Searching crystals of space group P4/mmm for a given density of states near the Fermi level

Which of these 13 crystals of space group P4/mmm reaches a density of states near the Fermi level of 0.363 states/eV per atom, within 0.030 states/eV per atom? We find out by running RPBE in GPAW 26.7.0 on one candidate after another. The crystal structures had been relaxed beforehand, using PBEsol. For each candidate we already know the mean atomic mass, shown in the table below.

```
candidate,mean atomic mass (u)
PtRh,149.0
Re6GePbC2,142.1
HfTiN2,63.6
Li2ZnPt,68.6
Al2PtRh,88.0
FePd,81.1
HfTiSi2,70.6
HfTiC2,62.6
LiCo4Bi2P,86.5
FeCu,59.7
MgZr2P3Cl,47.9
Re6GeSnC2,133.3
La2VAlO6,45.2
```

Among crystals of space group P4/mmm, a higher mean atomic mass mostly goes with a higher density of states near the Fermi level, according to earlier results. That helps us pick the next candidate.

We begin with Re6GeSnC2, which gives 0.964 states/eV per atom.

The value is too high. Going to a lower mean atomic mass, the next candidate is Al2PtRh at 88.0 u, giving 0.391 states/eV per atom.

This is the crystal we were looking for, found after two runs.